In this example, runs with PBEsol in VASP are made at different settings of strain along [111] under uniaxial stress until the maximum zone-centre phonon frequency without LO shift of LiH (rock salt) lies within 1.0 cm⁻¹ of 644.5 cm⁻¹. Calculations are available only at the following settings: -1.6, -0.8, 0, +0.8 and +1.6 %.

We begin at 0 %, which yields 629.4 cm⁻¹. The value is below the target. Since a single point gives no direction, a second run follows at -0.8 %. It gives 637.3 cm⁻¹. A straight line through the last two runs reaches the target at about -1.53 %. The nearest available setting is -1.6 %, which gives 644.2 cm⁻¹. This is within the tolerance, so the search ends.